**A wanted lattice parameter a for TaMoSe4 (single layer), reached by changing the share of Se replaced by S**

This search looks for the share of Se replaced by S that gives TaMoSe4 (single layer) a lattice parameter a of 3.3892 Å, within 0.0060 Å. All runs use r2SCAN in VASP 6.6.1. The choice is limited to 0, 25, 50, 75 and 100 %. Runs at other settings are not possible.

At 75 %, the first calculation gives 3.3096 Å.

The value lies below the target. A second run at 25 % should show the direction. It gives 3.3753 Å.

Right direction, too short a step. Next: 0 %. Result: 3.4069 Å.

The target 3.3892 Å lies between the results for 0 % and 25 %. These two are neighbours among the available settings. Both results are outside the tolerance. The closest is 25 %, at 3.3753 Å. Linear interpolation puts the target at about 14 %.